## Biaxial strain in the (0001) plane as a control on the band gap of Zn3TeSeS (P3m1)

For Zn3TeSeS (P3m1), we search for the biaxial strain in the (0001) plane that yields a band gap of 0.88 eV within 0.01 eV, running G0W0@PBE calculations in ABINIT. The crystal structures rest on a relaxation with PBE, carried out before the present calculations. We restrict the runs to -1.5, -0.75, 0, +0.75 and +1.5 %, and no intermediate settings are computed.

Starting at 0 %, we find 0.84 eV. The value lies below the target. One run alone does not reveal the direction, so we try +1.5 % next and obtain 0.88 eV. This meets the target of 0.88 eV within the tolerance, so no further runs are needed.